In this exercise, we search 11 crystals that contain sodium for one with an electronic permittivity of 2.19, to within 0.07. Each candidate is calculated separately with PBE in VASP. The table below lists the minimum direct gap for each candidate, taken from earlier calculations.

\begin{tabular}{lr}
\hline
candidate & minimum direct gap (eV) \\
\hline
Na2SnCl6 (Fm-3m) & 2.338 \\
NaAsF4 (R-3m) & 3.894 \\
NaAlH4 (I4\_1/a) & 4.731 \\
Na2SeO4 (Fddd) & 3.372 \\
Na4BrCl3 (Pm-3m) & 4.732 \\
NaLi2TiCuSe4 (P-42m) & 1.857 \\
NaMgF3 (cubic perovskite) & 6.381 \\
NaNO3 (R3m) & 2.590 \\
NaLiCl2O8 (Amm2) & 5.670 \\
CsNaS (P4/nmm) & 2.513 \\
NaBr (rock salt) & 4.065 \\
\hline
\end{tabular}

Among crystals that contain sodium, earlier results show the electronic permittivity mostly falling as the minimum direct gap rises: a larger minimum direct gap usually means a lower electronic permittivity. This guides the search.

The first candidate is NaLi2TiCuSe4, and its electronic permittivity comes out as 4.73.

Too high. Next is NaMgF3, whose minimum direct gap is larger, at 6.381 eV. Its result is 1.91.

A straight line through the last two results puts the target at a minimum direct gap of about 5.932 eV. Of the remaining candidates, NaLiCl2O8 (5.670 eV) comes nearest, and it gives 2.22.

This lies within the tolerance of the target, so we have found our crystal.